Which of 17 crystals that contain hydrogen had a density of 5.789 g/cm³, within 0.300 g/cm³? We calculated one candidate after another with PBE in VASP. For guidance, the mean atomic mass was already available for every candidate, as listed.

```
candidate,structure,mean atomic mass (u)
ZrH3,Im-3m,23.56
HfH5,P-62m,30.59
RuH2Cl,P1,34.63
RbAl4H5,I4/mmm,19.84
NaH4,P6/mmm,5.40
Sn2H3Br,P4mm,53.39
TaH4,C2/m,37.00
MgH2,Pnnm,8.77
KH2Cl3,P6/mmm,24.58
BaPbH,P4/mmm,115.18
CaOsH,P4/mmm,77.11
Al3H,Pmmn,20.49
TaH5,F-43m,31.00
HfH3Cl,P-3m1,43.39
Pr3MgH2,I4/mmm,74.84
WHCl6,Fm-3m,49.69
HfH3,P6/mmm,45.38
```

The choice was guided by earlier results for crystals that contain hydrogen: a higher mean atomic mass mostly went with a higher density.

The search began with TaH4, at 4.668 g/cm³.

This was too low, so the next candidate had a higher mean atomic mass: WHCl6, at 49.69 u. It gave 2.828 g/cm³.

The step to WHCl6 led away from the target, against expectation, so the mean atomic mass did not tell the whole story. The search continued. Since the result was too low, we chose CaOsH, with a higher mean atomic mass of 77.11 u. It gave 8.181 g/cm³.

The linear estimate pointed to a mean atomic mass of about 64.86 u. Among the remaining candidates, Pr3MgH2 was nearest with 74.84 u, and it gave 5.829 g/cm³.

It met the target of 5.789 g/cm³, so no further crystals were examined.